**Finding the strain along the line at right angles to a shortest lattice vector under uniaxial stress that gives BiSb3Te3Se3 (single layer) a set film height**

We want the strain along the line at right angles to a shortest lattice vector under uniaxial stress at which the film height of BiSb3Te3Se3 (single layer) reaches 7.285 Å, within 0.005 Å. PBEsol calculations in VASP 6.6.1 answer this. We can run the calculation only at 0, +1, +2 and +3 %.

We start at 0 %. The result is 7.349 Å.

The first run used a setting at one end of the range and gave a value that is too high. Only settings on one side remain. The next run therefore uses +2 %, which gives 7.286 Å.

This meets the target of 7.285 Å. The search ends.